**Density of Ni3Pt5 (Cmm2) as a function of biaxial strain in the (100) plane**

The goal is a density of 16.569 g/cm³ for Ni3Pt5 (Cmm2), within 0.030 g/cm³. The setting varied is the biaxial strain in the (100) plane. Calculations use PBE in VASP. Runs are possible only at the following settings: -1, 0, +1 and +2 %.

Run one uses 0 %. It yields 16.968 g/cm³. The current value is too high. It is known that stretching a crystal usually lowers its density. The search therefore moves to +1 %, which gives 16.769 g/cm³.

A straight line through the last two runs reaches the target at about +2.0 %. The nearest available setting is +2 %. The run at +2 % gives 16.560 g/cm³. This value lies within the tolerance. The search is complete after three runs.